### Searching crystals that contain tantalum for a given elastic constant C33

The task is to pick from 14 crystals that contain tantalum the one whose elastic constant C33 comes within 20 GPa of 419 GPa. Calculations with PET-OMat-S in UPET 0.3.1 are run for one candidate at a time. For each candidate, the volume per atom has been calculated before, and we gather these values in the table below.

| candidate | structure | volume per atom (Å³) |
|---|---|---|
| TaW2C3 | P-6m2 | 10.9 |
| TaRhRu2 | P4/mmm | 14.8 |
| TaNbCo12Mo2 | P-6m2 | 11.7 |
| Ta4Co4NiRu | P4/mmm | 14.0 |
| TaNbRu6 | P4/mmm | 14.8 |
| Ta2WCN2 | P-6m2 | 10.9 |
| TaW2N3 | R32 | 10.6 |
| Ta2AgSb3 | P-4m2 | 21.2 |
| HfTaNb4N6 | P3m1 | 11.2 |
| Ta3GeSn2 | P3m1 | 23.3 |
| TaNbO4 | P-42_1m | 12.1 |
| Ti5TaSi2C4 | P-3m1 | 12.3 |
| HfTaO4 | P-42_1m | 12.4 |
| Ba2TaAlO6 | P4/mmm | 13.2 |

Earlier results for crystals that contain tantalum show that volume per atom and elastic constant C33 mostly move in opposite directions, so that a larger volume per atom tends to go with a smaller value of elastic constant C33. We use this to guide the choice among the candidates.

We start with Ba2TaAlO6, for which the calculation gives 196 GPa. We are below the target and therefore move to a smaller volume per atom. For TaW2N3, at 10.6 Å³, we find 569 GPa. A linear estimate from the last two points places the target at a volume per atom of roughly 11.6 Å³. We therefore take TaNbCo12Mo2 (11.7 Å³), the nearest of those left, and obtain 420 GPa. With this result the search ends, since the crystal matches the target of 419 GPa.